## A wanted volume per atom for CuCl (P3_121) by adjusting the pressure

The aim is the pressure at which CuCl (P3_121) has a volume per atom of 16.63 Å³, to within 0.04 Å³. Calculations use PBEsol in the unnamed plane-wave code. Only the settings 0, 0.3, 0.7, 1.5, 3, 5, 7.5 and 10 GPa are available for calculation, and no values in between can be run.

First, 1.5 GPa: the run gives 16.45 Å³.

It is known that pressure lowers the volume per atom. Because the current value is too low, the next run used 0.7 GPa and obtained 16.63 Å³.

That result is within the tolerance, and the search stops after two runs.